**Finding the thickness of a film with (11-20) faces that gives HfWN2 (P-6m2) its target density of states near the Fermi level**

The question for HfWN2 (P-6m2) is at which thickness of a film with (11-20) faces its density of states near the Fermi level reaches 0.49 states/eV per atom, within 0.02 states/eV per atom. We are answering it with PBE calculations in the unnamed plane-wave code. Runs are only possible at 4.4, 5.9, 7.4 and 8.8 Å.

First up is the run at 7.4 Å, which gives 0.56 states/eV per atom.

Too high so far. To see which way the value moves, we ran a second point at 5.9 Å and got 0.69 states/eV per atom.

The last step took us further from the target, so we tried 8.8 Å on the opposite side. The result is 0.48 states/eV per atom.

We are now within the tolerance of the target, so no further runs are needed. In total the search took three runs.